Our question is which of 10 crystals of space group R-3m has an effective electron mass equal to 0.53 mₑ, within a tolerance of 0.04 mₑ. We answer it by calculating one candidate at a time, with PBEsol in GPAW. Earlier calculations have already given the band gap of every candidate. These values are collected in the following table.

```
candidate    band gap (eV)
MnTl4SnF12           2.164
Ca2AsBr              1.311
CsInCl4              1.307
Cs4HfGeCl12          2.532
RbBiS2               1.283
Zr3Si3N8             0.974
RbBiSe2              1.022
RbBiTe2              1.021
ZrSn3S8              0.555
Ga4Br7               1.802
```

For crystals of space group R-3m, earlier results suggest a simple rule: where the band gap is larger, the effective electron mass is mostly larger as well. We let this rule guide the search.

1. The first candidate is Cs4HfGeCl12, with a calculated effective electron mass of 1.06 mₑ.
2. Because this is too high, the next run is for MnTl4SnF12, a crystal with a smaller band gap (2.164 eV). It yields 7.84 mₑ.
3. The value for MnTl4SnF12 lies further from the target than before, so the band gap cannot be the only consideration. We nevertheless continue with the search. We are above the target, so we look for a smaller band gap. The choice falls on ZrSn3S8, with 0.555 eV, which gives 0.43 mₑ.
4. Because this is too low, the next run is for Zr3Si3N8, a crystal with a larger band gap (0.974 eV). It yields 0.50 mₑ.

We have found a suitable crystal: Zr3Si3N8, with 0.50 mₑ. This took four runs altogether.